At what strain along [0001] under uniaxial stress does the density of HfCuN2 (P3m1) come to 9.490 g/cm³, within a tolerance of 0.010 g/cm³? This is settled by calculations at the PBE level in VASP 6.6.1. Calculations are, however, available only at -4.5, -3, -1.5 and 0 %, so the answer must be drawn from these settings alone.

A first calculation at 0 % produces 9.414 g/cm³. It is known that stretching a crystal usually lowers its density. As the result obtained so far is too low, the search moves accordingly to −1.5 %, where the value is 9.490 g/cm³. The target of 9.490 g/cm³ is thereby met to within the tolerance, and the search stops here.